Locating the strain along [010] under uniaxial stress at which GaInSeS2 (Cmc2_1) reaches a target band gap

This section describes a search: at which strain along [010] under uniaxial stress does the band gap of GaInSeS2 (Cmc2_1) come to 1.189 eV, within 0.005 eV? The calculations were done with LDA, using GPAW 26.7.0. Structural relaxation was done beforehand with r2SCAN+D3(BJ). For this question the available settings are -2.25, -1.5, -0.75 and 0 %. Intermediate values cannot be run.

A first run at 0 % yields 1.248 eV.

Because the first run already sat at the end of the range and came out too high, every remaining setting lies on one side of it. We therefore continued with -1.5 % and obtained 1.187 eV. This is within the tolerance, so the search ends here.